Crystals of space group P31m screened by effective electron mass

The aim is to find, among 16 crystals of space group P31m, one with an effective electron mass of 0.699 mₑ, within 0.020 mₑ. Candidates are calculated one after another with PBEsol in Quantum ESPRESSO 7.5. The band gap of each candidate is known from earlier calculations:

| candidate | band gap (eV) |
|---|---|
| GeSn5C6 | 1.2 |
| Cd6Te5S | 0.6 |
| Al3Ga3SbAs3P2 | 1.1 |
| NaCu3Ag2Cl6 | 0.6 |
| AlGa2In3N6 | 0.6 |
| Al2InSi3C3N3 | 2.9 |
| Sc6Al3Ga2BN12 | 2.3 |
| Al2Ga3InN6 | 2.1 |
| ScAl3In2N6 | 2.1 |
| ScIn2B3N6 | 1.6 |
| Al6P5N | 1.4 |
| Al3GaIn2P6 | 1.4 |
| Sc2Ga3InN6 | 1.9 |
| Al5GaN6 | 3.7 |
| Al2GaB3N6 | 3.8 |
| Al3Ga2InP6 | 1.5 |

Among crystals of space group P31m, a larger band gap mostly goes with a larger effective electron mass, according to earlier results. The search uses this as a guide. The first calculation, for ScAl3In2N6, gives 0.300 mₑ. The result is below the target. A crystal with a larger band gap is next, Al2GaB3N6 at 3.8 eV, and it gives 0.709 mₑ. This is the crystal the search was aiming for.